**A maximum zone-centre phonon frequency without LO shift target and a screen of crystals of space group Pmmm**

Which of these 10 crystals of space group Pmmm has a maximum zone-centre phonon frequency without LO shift of 735 cm⁻¹, give or take 20 cm⁻¹? One candidate at a time, PET-OMat-S calculations in UPET answer that.

Earlier calculations give the bulk modulus of every candidate, listed below.

```
candidate   bulk modulus (GPa)
NbV2WSi8                 174.7
FePd2Pt                  107.1
Zr2TaMoB8                256.9
NbVIr2O8                 227.2
CoAgPdPt                 146.5
Fe2CoPd                  172.3
MnAlNiAu                 114.5
Cr3SiO8                  215.3
MnFe2Ni4Pd               158.0
Fe7Ni                    140.9
```

The choice is guided by a trend seen in earlier results for crystals of space group Pmmm: a higher bulk modulus mostly goes with a higher maximum zone-centre phonon frequency without LO shift.

For Fe7Ni, the first candidate, the calculation gives 303 cm⁻¹.

Too low. Moving to a higher bulk modulus, the next candidate is NbVIr2O8 at 227.2 GPa, giving 734 cm⁻¹.

With that, the search is over, since this crystal meets the target within tolerance.